## Band gap of ScPO4 (I-4) as a function of biaxial strain in the (001) plane

At which biaxial strain in the (001) plane does the band gap of ScPO4 (I-4) reach 5.655 eV, within 0.010 eV? r2SCAN calculations in VASP 6.6.1 answer this. Structures used here come from an earlier relaxation with PBE. The answer is limited to the computed settings, which are 0, +0.8, +1.6 and +2.4 %.

Starting at +2.4 %, the run gives 5.550 eV. Because the first run, at the end of the range, gave too low a value, all remaining candidates lie on one side. The next is +0.8 %, with a result of 5.732 eV. A straight line through the last two runs reaches the target at about +1.48 %. The nearest available setting, +1.6 %, gives 5.654 eV. This satisfies the tolerance. No more settings are tried.